Search for the strain along [001] under uniaxial stress that gives BaCl2 (fluorite) the wanted uniaxial stress

For BaCl2 (fluorite), the strain along [001] under uniaxial stress was sought at which the calculated uniaxial stress equals 0.4 GPa within 0.1 GPa. All runs used PBE in VASP 6.6.1. Runs are restricted to -1.5, -0.75, +0.75 and +1.5 %.

A value of -0.6 GPa is obtained in the first run, at -1.5 %. The value obtained so far is too low. Since more stretching needs more tensile stress, the next run uses -0.75 %, which gives -0.3 GPa.

A straight line through the last two runs reaches the target at about +1.00 %. The nearest available setting is +0.75 %, which gives 0.3 GPa. This lies within the tolerance, so the search ends here.